Selecting among crystals of space group Pmma that contain oxygen by volume per atom

Which of 9 crystals of space group Pmma that contain oxygen has a volume per atom of 12.3 Å³, within 0.5 Å³? We answer this by calculating the volume per atom of one candidate after another with PBEsol in Quantum ESPRESSO. The table below gives the known mean atomic mass for every candidate.

| candidate | mean atomic mass (u) |
|---|---|
| LaYAl2O6 | 37.78 |
| HfTiO4 | 48.39 |
| ZrGeO4 | 37.98 |
| BaSrPb2O6 | 73.53 |
| ScAl2GaO6 | 26.46 |
| SnSiO4 | 35.13 |
| InAu3O2 | 122.95 |
| Ba2SO | 80.68 |
| TaNbB2O8 | 35.29 |

For crystals of space group Pmma that contain oxygen, earlier results indicate that the volume per atom is mostly larger where the mean atomic mass is higher. This trend guides the search.

As the first candidate, BaSrPb2O6 has a volume per atom of 15.2 Å³. Being above the target, the result calls for a lower mean atomic mass. The next candidate, HfTiO4 at 48.39 u, gives 12.6 Å³. This crystal is therefore the one sought, found after two runs.